# Setting the minimum optical phonon frequency of Cu2B2SeS3 (C2) by biaxial strain in the (001) plane

Calculations with r2SCAN in the unnamed plane-wave code are used to locate the biaxial strain in the (001) plane at which the minimum optical phonon frequency of Cu2B2SeS3 (C2) equals 87.04 cm⁻¹ to within 0.40 cm⁻¹. Runs are available only at -2, -1, 0, +1 and +2 %.

A first calculation at 0 % yields 89.63 cm⁻¹. Too high, but one run gives no direction. A second run at +2 % yields 93.30 cm⁻¹. The last two results, joined by a straight line, point to about -1.4 %. We run the nearest available setting, -1 %, and obtain 87.24 cm⁻¹. The result matches the target of 87.04 cm⁻¹ within the tolerance, so the search stops after three runs.

The runs described above are summarized below in chronological order.

```
strain (%)  min. optical phonon at Γ (cm⁻¹)
0                                     89.63
2                                     93.30
-1                                    87.24
```